Calculations with PBEsol, run in CP2K 2026.2, are used to find the biaxial strain in the (111) plane that gives SrPb3 (Cu3Au type) a density of 8.770 g/cm³ within 0.020 g/cm³. Calculations are possible at 0, +1, +2 and +3 % and at no other settings.

The first run, at 0 %, gives 9.123 g/cm³. It is known that stretching a crystal usually lowers its density. With the current value too high, this points to +2 % as the next setting, which gives 8.889 g/cm³. By a linear estimate from the last two runs, the target lies near +3.0 %. The closest available setting, +3 %, gives 8.781 g/cm³. Since this is within the tolerance, the search is closed, having taken three runs in total.